## Adjusting the lattice parameter a of Ta2N (P-31m) by share of N replaced by C

This section follows a search for the share of N replaced by C at which the lattice parameter a of Ta2N (P-31m) equals 5.306 Å within 0.004 Å, using PET-MAD-S 1.6 in UPET. It is worth keeping in mind that the runs are limited to a fixed set of settings, namely 0, 33.3, 66.7 and 100 %.

A first calculation at 66.7 % yields 5.378 Å. That is too high, and a single run does not show which way to move, so a second run follows at 0 %. It gives 5.306 Å. This result is close enough to the target of 5.306 Å, and the search stops after two runs.